**A target band gap among crystals that contain hafnium**

The workflow calculates the band gap of 8 crystals that contain hafnium, one at a time. It stops when a result lies within 0.100 eV of 1.003 eV. The calculations use PW91 in SIESTA 5.4.2. The calculations start from structures that had already been relaxed with r2SCAN. The mean atomic mass of every candidate is already known and is listed below.

\begin{tabular}{lrr}
\hline
candidate & structure & mean atomic mass (u) \\
\hline
HfTiO4 & Cm & 48.39 \\
Zr3HfS8 & Pmmm & 59.05 \\
ZrHfO4 & Cmmm & 55.62 \\
Sr3Hf2O7 & I4/mmm & 60.99 \\
HfWO5 & Pmn2\_1 & 63.19 \\
SrCaHfSnO6 & F-43m & 52.09 \\
HfNiSn & half-Heusler & 118.63 \\
HfMoN2 & P-6m2 & 75.61 \\
\hline
\end{tabular}

In earlier results for crystals that contain hafnium, the mean atomic mass and the band gap mostly move in opposite directions. Candidates with a higher mean atomic mass are therefore expected to have a smaller band gap. This guides the choice. Candidate one is HfNiSn. It yields 0.450 eV. This result is too low. The next candidate therefore has a lower mean atomic mass. It is HfWO5, with a mean atomic mass of 63.19 u. Its result is 0.936 eV. The target of 1.003 eV is met by this crystal. The search stops after two runs.